**The maximum atomic spin moment of crystals that contain iron and a search for a set value**

Which of 8 crystals that contain iron has a maximum atomic spin moment of 2.76 μB, within 0.02 μB? We calculate the maximum atomic spin moment for one candidate at a time, using BLYP in VASP. The crystal structures were relaxed with PBE before these calculations.

Below is the density of states near the Fermi level of each candidate. These numbers are from earlier calculations.

| candidate | structure | DOS within 0.2 eV of the Fermi level (states/eV per atom) |
|---|---|---|
| FeNi3 | I4/mmm | 1.0 |
| FeNiPdPt | Pmmm | 1.0 |
| FeNi3 | Pmmn | 0.9 |
| AlFe | CsCl type | 1.1 |
| FeNi3 | Cu3Au type | 0.8 |
| Fe2Co2Ni | R3m | 1.0 |
| FeSnBi2O6 | Cm | 0.2 |
| Fe4Co3Ni | Im-3m | 1.1 |

I used a trend from earlier results for crystals that contain iron. In these, a higher density of states near the Fermi level mostly comes with a smaller maximum atomic spin moment.

First we calculate Fe2Co2Ni. It gives 2.49 μB. The result is below the target. The next candidate should have a lower density of states near the Fermi level. We choose FeNi3 (Pmmn), at 0.9 states/eV per atom. It gives 2.76 μB. This is within the tolerance. So this crystal is the one, found after two runs.